Search for the share of Cd replaced by In that gives SrCd (CsCl type) the wanted lattice parameter a

For SrCd (CsCl type), the share of Cd replaced by In was sought at which the calculated lattice parameter a equals 3.970 Å within 0.001 Å. All runs used PET-OMAD-S in UPET 0.3.1. At 0, 6.25, 12.5 and 25 %, and at no other setting, runs could be performed.

Starting at 0 %, the calculation yields 3.967 Å. At the outermost setting the value already fell short of the target, which leaves settings on one side only. Of these, 6.25 % is run next, with a result of 3.970 Å. This meets the target: at 6.25 % the value is 3.970 Å, after two runs in total.